We look for the strain along [010] under uniaxial stress that brings the density of BaTiO3 (Amm2) to 5.665 g/cm³ within 0.010 g/cm³, calculating with SevenNet-0 in SevenNet. We can perform runs at 0, +1, +2 and +3 %, but at no other settings.

Starting at +1 %, the result is 5.640 g/cm³. So far the result is too low. It is known that stretching a crystal usually lowers its density. The search therefore continues with 0 %, and the calculation returns 5.692 g/cm³. The target of 5.665 g/cm³ is bracketed by the neighbouring settings 0 % and +1 %, but it is reached by neither of them within the tolerance. The smaller deviation belongs to +1 %, with 5.640 g/cm³. Drawing a straight line between the two results, the target would lie at about +0.5 %.